Selecting among crystals that contain silver by density

Goal: a density of 8.448 g/cm³, within 0.400 g/cm³, among 13 crystals that contain silver. Candidates are run singly with MACE-MPA-0 in MACE 0.3.16. The candidates, with their known mean atomic mass:

| candidate | structure | mean atomic mass (u) |
|---|---|---|
| InAgSi2O6 | I-42m | 37.49 |
| Cu4Ag | C2/m | 72.41 |
| MgAg | CsCl type | 66.09 |
| Sc2CuAgO4 | P-6m2 | 40.67 |
| Cu2AgIr | P4/mmm | 106.80 |
| ScGaAg2S4 | I-42m | 57.33 |
| K2Na3Ag3Se4 | Cm | 65.56 |
| LiAg2Ge | Heusler | 73.83 |
| In4NiAg | I422 | 104.31 |
| AgAu5 | C2/m | 182.12 |
| Mg2Zn2AgAu | P-6m2 | 80.70 |
| AgCSN | R3m | 41.49 |
| NaAl3Ag2O6 | C2/m | 34.64 |

The choice is guided by earlier results for crystals that contain silver: where the mean atomic mass is higher, the density is mostly higher as well.

1. The first candidate is NaAl3Ag2O6, with a density of 5.388 g/cm³.
2. MgAg follows, chosen for its higher mean atomic mass of 66.09 u. Result: 5.933 g/cm³.
3. The result is below target. Next is Mg2Zn2AgAu, with a higher mean atomic mass of 80.70 u, giving 7.598 g/cm³.
4. To raise the value, In4NiAg (mean atomic mass 104.31 u, so higher) is tried: 8.269 g/cm³.

This is close enough to 8.448 g/cm³. The crystal sought has been found after four runs.